### Tuning the lattice parameter a of ZrAl3 (I4/mmm) by varying the pressure

The question is at which pressure the lattice parameter a of ZrAl3 (I4/mmm) reaches 3.8889 Å, within 0.0070 Å. I answered it with PBEsol calculations in VASP 6.6.1. Only 0, 5, 10 and 15 GPa are available as settings for the runs.

At 0 GPa, the first calculation gives 3.9864 Å.

So far the value is too high. The next setting follows from the fact that pressure usually shortens the lattice parameters, which points to 10 GPa. Its result is 3.8874 Å.

This is close enough to 3.8889 Å, and the search ends after two runs.